## Matching a set formation energy across crystals that contain vanadium

Candidates are calculated one after another until one has a formation energy of -1.504 eV/atom, within 0.100 eV/atom. The pool holds 11 crystals that contain vanadium. The method is PBEsol in CP2K 2026.2.

For each candidate, the mean atomic mass is known in advance:

```
candidate        structure  mean atomic mass (u)
Ti2TaNbV4Si8          Amm2                 49.88
V8Cr                I4/mmm                 51.06
YV2AlO8                I-4                 28.81
ZrVN2                 R-3m                 42.55
VPbSbN                P3m1                 98.48
Zr3V2MoSi3            Amm2                 61.75
VNiAs2              Pmn2_1                 64.87
VMoSi         half-Heusler                 58.33
V7Co                I4/mmm                 51.94
TaNb2VO10             Amm2                 41.26
V3Sb2                 R-3m                 79.27
```

The choice of candidate follows a rule for crystals that contain vanadium. In earlier results, a higher mean atomic mass mostly came with a higher formation energy.

The first candidate is V7Co. Its formation energy comes out as -0.105 eV/atom. This is above the target. The next candidate should have a lower mean atomic mass. The choice is YV2AlO8 (28.81 u), which gives -2.691 eV/atom. The linear estimate from the last two results is a mean atomic mass of roughly 39.43 u. TaNb2VO10, with 41.26 u, is the closest of those left, and its result is -2.558 eV/atom. A result that is too low calls for a higher mean atomic mass. The candidate V8Cr has 51.06 u. It yields -0.018 eV/atom. If the last two results are joined by a straight line, the target corresponds to a mean atomic mass of roughly 45.33 u. Among those not yet calculated, ZrVN2 (42.55 u) is nearest, and the result is -1.514 eV/atom. This is the crystal sought. The search stops after five runs.